### Dependence of the volume per atom of AlGaSbAs (P3m1) on the biaxial strain in the (0001) plane

I looked for the biaxial strain in the (0001) plane at which the volume per atom of AlGaSbAs (P3m1) reaches 25.06 Å³, within 0.08 Å³, by calculating it with PET-OMAD-S in UPET. Only -2, -1, 0, +1 and +2 % can be used as settings.

I started at 0 %, which gives 25.61 Å³. At this point the result was too high. It is known that stretching a crystal usually gives it more volume, so the next run used −1 % and gave 25.22 Å³. The change was in the right direction but too small. Going further, to −2 %, gives 24.82 Å³. I could not find a setting within the tolerance. The target of 25.06 Å³ falls between the results for the adjacent settings −2 % and −1 %. The nearest result is that of −1 %, 25.22 Å³. Linear interpolation between the two gives an estimate of about −1.4 % for the target.